The aim is to find the strain along [1-100] under uniaxial stress at which InBO3 (R-3c) has a transverse strain of -0.342 %, to within 0.070 %. Each run uses PET-OMat-S in UPET. The accessible settings are limited to -2, -1, +1 and +2 %.

At -2 %, the starting point, the result is 0.739 %.

So far the result is too high. It is known that a crystal that is stretched in one direction usually shrinks across it. The search therefore moves to +1 %, which gives -0.339 %. The target was -0.342 %. This result is within the tolerance, so no further run is needed.